The aim here is to find the thickness of a film with (110) faces at which the ionisation energy of LiCl (rock salt) reaches 6.79 eV, within 0.01 eV. The calculations use PBE in GPAW. Only the settings 3.6, 7.2, 10.7 and 14.3 Å were available for the calculations.

The search begins at 7.2 Å, with a result of 6.87 eV. This is too high, but a single point does not show the direction, so we make a second run at 14.3 Å. The result is 6.76 eV. Between 7.2 Å and 14.3 Å the result crosses the target. At 10.7 Å, in that range, we get 6.79 eV. Since the result now agrees with the target within the tolerance, no further runs are needed.